Which of these 12 crystals that contain silicon has a mean nearest-neighbour distance of 2.40 Å, give or take 0.03 Å? One candidate at a time, PET-OMat-S+D3(BJ) calculations in UPET 0.3.1 answer that.

The mean atomic mass is already known for every candidate, as listed below.

```
candidate      structure  mean atomic mass (u)
TiSi8SnC10           R3m                    26
Sr2CaGa3Si3H3         R3                    43
Si7GeC8              R3m                    23
MgSiN2            Pna2_1                    20
Zr3HfSi4S4          I4mm                    58
Na2Si2Se5           Cmcm                    55
Si3N4             P6_3/m                    20
SiSnSe2S2             Pm                    61
Zr3Si3N8             P-6                    34
TiSiC2             P-4m2                    25
Y2Ni2SiTe            R3m                    75
Cu4SiCS6              C2                    41
```

The choice is guided by a trend seen in earlier results for crystals that contain silicon: a higher mean atomic mass mostly goes with a larger mean nearest-neighbour distance. I began with Si3N4 and got a mean nearest-neighbour distance of 1.73 Å. With the last result too low, Zr3HfSi4S4 follows (mean atomic mass 58 u, which is higher), and it gives 2.58 Å. From a linear estimate, the target should be near a mean atomic mass of 50 u. Among the remaining crystals, Na2Si2Se5 (55 u) is closest and gives 2.42 Å. So Na2Si2Se5 does it, giving 2.42 Å, after three runs.